### Selecting among crystals of space group P-4m2 by their mean nearest-neighbour distance

Using SevenNet-0+D3(BJ) in SevenNet, we went through 12 crystals of space group P-4m2 one candidate at a time, looking for one with a mean nearest-neighbour distance of 2.7396 Å, within 0.0300 Å.

The table below gives the mean atomic mass of each candidate, which is known beforehand.

| candidate | mean atomic mass (u) |
|---|---|
| AlInAs2 | 72.91 |
| GaAlSb2 | 85.06 |
| HgCdTe2 | 142.05 |
| GaCuS2 | 49.35 |
| In4BiSb3 | 129.19 |
| In4Sb3P | 106.94 |
| Ga4BiSb3 | 106.64 |
| Rb4Al3GaO8 | 38.78 |
| Al2AsP | 39.96 |
| AlInBi2 | 139.94 |
| ZnHgI4 | 128.93 |
| GaAlN2 | 31.18 |

Earlier work on crystals of space group P-4m2 shows that their mean atomic mass and mean nearest-neighbour distance mostly rise together: a higher mean atomic mass tends to mean a larger mean nearest-neighbour distance. This informs our choice.

First in line is GaCuS2. Its mean nearest-neighbour distance is 2.2746 Å. This is too low, so we turn to a crystal with a higher mean atomic mass: In4Sb3P, whose mean atomic mass is 106.94 u. It gives 2.7379 Å. This is close enough to 2.7396 Å to satisfy the tolerance, and we take this crystal as the result.